# The elastic constant C13 of crystals that contain gallium and the search for a prescribed value

Among 12 crystals that contain gallium, a crystal is sought whose elastic constant C13 is 94.5 GPa, to within 3.0 GPa. For this purpose the elastic constant C13 is calculated candidate by candidate with PBE using the unnamed code.

The table below lists the formation energy of the candidates, as obtained in earlier calculations.

| candidate | formation energy (eV/atom) |
|---|---|
| Ga2MoO6 (P4_2/mnm) | -1.780 |
| Ga3BiAs2 (I-4m2) | -0.176 |
| Ga5In3N8 (P3m1) | -0.161 |
| Sc2AlGaO6 (R3) | -2.911 |
| GaCuO2 (P6_3/mmc) | -1.302 |
| Ga2In3P5 (I-4m2) | -0.295 |
| GaIn5P6 (P31m) | -0.262 |
| AlGa4P5 (I-4m2) | -0.473 |
| GaIn4Sb5 (I-4m2) | -0.115 |
| AlGaO3 (R32) | -2.376 |
| Ga3As2P (P3m1) | -0.364 |
| AlGa2In2Sb5 (R3m) | -0.124 |

Among crystals that contain gallium, earlier results indicate that the elastic constant C13 is mostly lower where the formation energy is higher. The candidates are selected with this in mind. The first candidate is Ga3As2P, for which an elastic constant C13 of 28.9 GPa is obtained. To raise the result, a crystal with a lower formation energy is required, and AlGaO3, with -2.376 eV/atom, is selected. It gives 112.8 GPa. A linear estimate from the last two results puts the target at a formation energy of about -1.937 eV/atom. The closest remaining candidate is Ga2MoO6 (-1.780 eV/atom), for which 128.8 GPa is obtained. The result for Ga2MoO6 moved away from the target, contrary to the rule of thumb, so the formation energy evidently does not account for everything. The search is continued. A crystal with a higher formation energy is needed because the last value is too high. The choice falls on AlGa4P5 (formation energy -0.473 eV/atom), which gives 54.3 GPa. A straight line through the last two points meets the target at a formation energy of about -1.178 eV/atom. The candidate nearest to this among those left is GaCuO2 (-1.302 eV/atom), which gives 92.5 GPa. The result lies within the tolerance of the target, so this is the crystal that was looked for, and the search is concluded after five runs.